**Finding the biaxial strain in the (001) plane that gives RuSi (P2_13) a target density**

At what biaxial strain in the (001) plane does the density of RuSi (P2_13) reach 8.173 g/cm³, to within 0.010 g/cm³? This is answered with a series of r2SCAN calculations in the unnamed plane-wave code. Only the settings -1.5, -0.75, 0, +0.75 and +1.5 % are available for runs in this workflow.

The first run, at 0 %, gives 8.238 g/cm³. At this point the result is too high. It is known that stretching a crystal usually lowers its density, so the search moves to +1.5 %, obtaining 8.116 g/cm³. A linear estimate from the last two results puts the target at roughly +0.80 %, so the next run is at +0.75 %. It gives 8.178 g/cm³. This meets the target of 8.173 g/cm³ within the tolerance, which concludes the search.